Adjustment of share of Ca replaced by Ba to reach a target density in Ca2ZnN2 (I4/mmm)

To establish the share of Ca replaced by Ba that gives Ca2ZnN2 (I4/mmm) a density of 4.0 g/cm³, within 0.1 g/cm³, a series of PBE calculations is run in the unnamed plane-wave code. Calculations are available only at 0, 25, 50, 75 and 100 %.

A first calculation at 0 % yields 3.5 g/cm³.

A value that is too low at the very edge of the range leaves only one direction open. Accordingly, 50 % is tried next, with a result of 4.5 g/cm³.

A linear estimate from the last two runs places the target at about 25 %. The run is made at 25 %, the nearest available setting, and gives 4.0 g/cm³.

The value is thus close enough to the target of 4.0 g/cm³, and the search concludes.

For reference, all runs are collected in the table below in chronological order.

```
share replaced (%),density (g/cm³)
0,3.5
50,4.5
25,4.0
```